For Mg2Al3GaO8 (Cm), the strain along [010] under uniaxial stress is varied until the volume per atom is 10.106 Å³ within 0.005 Å³. All runs use MACE-MPA-0+D3(BJ) in MACE. Calculations can be run at -2.4, -1.2, 0, +1.2 and +2.4 % only.

First run at 0 %: 10.131 Å³. The current value is too high. It is known that stretching a crystal usually gives it more volume. The next setting is therefore −2.4 %, giving 10.077 Å³.

By a straight line through the last two runs, the target lies near −1.1 %. At −1.2 %, the nearest available setting, the result is 10.104 Å³. The result is within the tolerance, and the search stops.

The runs, in the order in which they were carried out, are as follows.

```
strain (%)  volume per atom (Å³)
0                         10.131
−2.4                      10.077
−1.2                      10.104
```